# Matching a wanted electron affinity among sheets that contain selenium

There are 12 sheets that contain selenium to choose from. We want one with an electron affinity of 4.63 eV, give or take 0.08 eV. Each candidate is calculated in turn with PBE in GPAW. The atom positions and cell shapes come from an earlier relaxation with PBE+D3(BJ).

Earlier calculations give the band gap of each candidate. The table lists them.

```
candidate                   form  band gap (eV)
BiSbSe3             single layer           0.72
Ga3InSe2S2              2 layers           1.57
MoSe2                   5 layers           0.82
HfTiSe2S2           single layer           0.00
WSe2                single layer           1.64
ZrHfSe2S2               2 layers           0.54
TiSeS               single layer           0.47
WMoSe4                  2 layers           1.15
HfSe2                   5 layers           0.28
Sc2CdSe4    parallel, Se over Sc           1.32
Hf3TiSe7S               2 layers           0.31
W2Se3S                  2 layers           1.15
```

Among sheets that contain selenium, a larger band gap mostly goes with a smaller electron affinity, according to earlier results. The search uses this to pick the next candidate.

W2Se3S comes first. It gives 3.56 eV.

To bring the value up, we need a smaller band gap. TiSeS has 0.47 eV and gives 5.69 eV.

Draw a straight line through the last two points. It reaches the target at a band gap of roughly 0.81 eV. MoSe2, at 0.82 eV, is the closest match left. It gives 4.12 eV.

A straight line through the last two results puts the target at a band gap of about 0.71 eV. Of the crystals left, BiSbSe3 comes closest, at 0.72 eV. It gives 4.94 eV.

So the search comes up empty. The wanted band gap should sit between 0.72 eV and 0.82 eV. That follows from the results so far and from the rule that guided the search. But none of the remaining candidates lies in that range. The closest was BiSbSe3, with 4.94 eV.